Among 10 crystals that contain germanium, I searched for one with a band gap of 4.9 eV, within 0.1 eV. The calculations used LAK in VASP 6.6.1, one candidate per run. The crystal structures had been relaxed beforehand with r2SCAN, a different method from the one used here. The candidates and their known mean atomic mass:

| candidate | mean atomic mass (u) |
|---|---|
| Ba2CdGe2O7 (P-42_1m) | 54 |
| Mg2SiGeSe6 (R3) | 62 |
| Ta12Si2GeSn (Fm-3) | 151 |
| GeSnSe2 (Cm) | 87 |
| HfTi3Ge4 (Pmmm) | 77 |
| SiGeO4 (P312) | 27 |
| Pd4Ge2SnPb (Pm) | 112 |
| InAuGe (half-Heusler) | 128 |
| SiGe5Pb4 (Imm2) | 122 |
| In4GeSb2Te (I-42m) | 113 |

For crystals that contain germanium, earlier results link the two properties in opposite directions. Those with a higher mean atomic mass mostly have a smaller band gap. I picked candidates on that basis.

I started with InAuGe, which gives 0.0 eV.

The value is too low. Next came SiGeO4, with a lower mean atomic mass of 27 u. That gives 4.9 eV.

This is the one. The search among the crystals stops here.